**Finding the strain along [001] under uniaxial stress that gives PtMo (Pmma) a wanted density**

Here we search for the strain along [001] under uniaxial stress that gives PtMo (Pmma) a density of 16.308 g/cm³, within 0.009 g/cm³, using HSE06 in the unnamed code. Keep in mind that runs can be done at -1, -0.5, 0, +0.5 and +1 % and nowhere in between.

Start with -0.5 %: the result is 16.264 g/cm³. So far the result is too low. We know that stretching a crystal usually lowers its density, so we move to -1 % and get 16.307 g/cm³. The result is within the tolerance, so no more runs are needed. The search took two runs.